Calculations with MACE-MPA-0 in MACE 0.3.16 search 16 crystals that contain gallium for a maximum zone-centre phonon frequency without LO shift of 378.79 cm⁻¹, within 20.00 cm⁻¹, one candidate at a time.

Earlier calculations supply the bulk modulus for all candidates, and the table below lists them.

```
candidate    structure  bulk modulus (GPa)
AlGa8Ni6           R-3              125.78
ScGaIn4N6         C2/m              167.11
Al2GaCo3        P4/mmm              186.05
Ga4CdSnO8        F-43m              126.08
GaAs          wurtzite               65.84
Ga3Sn               Cm               42.42
Hf6GaPb           Pm-3               85.35
Ga3As2P           P3m1               71.47
Ga6O              R-3m               41.06
Y2GaTlO6            R3              137.43
Al3Ga5As4P4        R3m               79.70
Al4Ga2As5P        P3m1               79.46
GaIn3P4          P-43m               70.41
Ga2Cu2TeS3          C2               61.22
NbGaO4            Cmmm              173.77
GaInTeSe            C2               12.86
```

Among crystals that contain gallium, a higher bulk modulus mostly goes with a higher maximum zone-centre phonon frequency without LO shift, as earlier results show. The search uses this to pick candidates. First in line is Y2GaTlO6, with a calculated maximum zone-centre phonon frequency without LO shift of 561.19 cm⁻¹. That is too high, so the next candidate has a lower bulk modulus: Al3Ga5As4P4, at 79.70 GPa. It gives 426.66 cm⁻¹. A straight line through the last two results puts the target at a bulk modulus of about 59.16 GPa. Of the candidates left, Ga2Cu2TeS3 comes nearest with 61.22 GPa, and it gives 299.49 cm⁻¹. A linear estimate calls for a bulk modulus of about 72.74 GPa. The nearest candidate still untried is Ga3As2P, at 71.47 GPa, and its result is 342.94 cm⁻¹. The result falls short of the target. We turn to a crystal with a higher bulk modulus, Al4Ga2As5P with 79.46 GPa, and obtain 389.06 cm⁻¹. The search therefore ends with this crystal, after five runs.